Calculations with PET-MAD-S 1.6+D3(BJ) in UPET 0.3.1 were performed for one candidate at a time, to identify which of 13 crystals that contain selenium has a mean nearest-neighbour distance of 2.5224 Å within 0.0100 Å.

Each candidate is listed below with its mean atomic mass, which was available before the search.

```
candidate           mean atomic mass (u)
Zn5Te3Se2 (R3m)                    86.76
BeSe (P-3m1)                       43.99
Cd5Te4Se (I-4)                    115.14
Mo2TeSe2S (P3m1)                   84.92
InCuSe2 (I-42d)                    84.08
WMoSeS3 (Pm)                       75.82
Cd3SeS2 (P3m1)                     80.05
In8Te3Se3S2 (P3m1)                100.15
Cd3Hg3Te5Se (Cm)                  138.00
Al4Te2SeS (P3)                     59.27
W4Se5S3 (P3m1)                    102.20
SnSeS (P3m1)                       76.58
Mg4Te2SeS (Pmm2)                   57.93
```

For crystals that contain selenium, earlier results indicate that the mean nearest-neighbour distance tends to be larger when the mean atomic mass is higher. This was used to select the next candidate.

For Al4Te2SeS, the first candidate, the calculated mean nearest-neighbour distance is 2.4983 Å. The result is too low. The next candidate, WMoSeS3, has a higher mean atomic mass (75.82 u) and gives 2.4238 Å. WMoSeS3 moved the result away from the target. The mean atomic mass thus does not fully govern the outcome, and the search was continued. To raise the result, a candidate with a higher mean atomic mass was selected: Zn5Te3Se2, with 86.76 u. It gives 2.5244 Å. The result matches the target of 2.5224 Å within the tolerance, so this is the crystal sought.